Using r2SCAN in VASP, we calculate the defect formation energy of 10 argon interstitials one by one until we find a value within 0.2 eV of 5.8 eV. Previous calculations provide the maximum shift of a host atom for every candidate:

| candidate | crystal structure | defect | max. shift of a host atom (Å) |
|---|---|---|---|
| SrGa2Se4 | Cccm | Ar interstitial, cell of 29 atoms | 0.088 |
| InAs | wurtzite | Ar interstitial, cell of 37 atoms | 0.166 |
| WO3 | ReO3 type | Ar interstitial, cell of 33 atoms | 0.051 |
| Ge | Ia-3 | Ar interstitial, cell of 33 atoms | 1.537 |
| Cd3TeSeS | P3m1 | Ar interstitial, cell of 25 atoms | 0.192 |
| YSc2InN4 | Pmmm | Ar interstitial, cell of 33 atoms | 0.590 |
| Si5GeN8 | Pm | Ar interstitial, cell of 29 atoms | 0.244 |
| La3AgSiS7 | P6_3 | Ar interstitial, cell of 25 atoms | 0.899 |
| AlInP2 | P-4m2 | Ar interstitial, cell of 33 atoms | 0.183 |
| Sc3AlN4 | P-43m | Ar interstitial, cell of 33 atoms | 1.917 |

Among argon interstitials, a larger maximum shift of a host atom has mostly gone with a higher defect formation energy in earlier results, and this guides which candidate to try next.

We start with the Ar interstitial in AlInP2. It gives 5.0 eV.

Too low. We move to a crystal with a larger maximum shift of a host atom, namely the Ar interstitial in Si5GeN8 (0.244 Å), which gives 3.3 eV.

The rule of thumb failed for the Ar interstitial in Si5GeN8, whose result moved away from the target. Maximum shift of a host atom is only part of the picture, and the search goes on. To bring the value up toward the target, we try a larger maximum shift of a host atom. The Ar interstitial in La3AgSiS7, at 0.899 Å, gives 3.0 eV.

The Ar interstitial in La3AgSiS7 did not follow the rule of thumb and moved the result away from the target. We continue, keeping in mind that maximum shift of a host atom is not the whole story. Since the value is too low, the next choice is the Ar interstitial in Ge, whose maximum shift of a host atom of 1.537 Å is larger. It yields 3.9 eV.

The result falls short, so we pick the Ar interstitial in Sc3AlN4, with a larger maximum shift of a host atom of 1.917 Å. Its result is 5.7 eV.

This crystal falls within the tolerance of the target, so the search ends with it.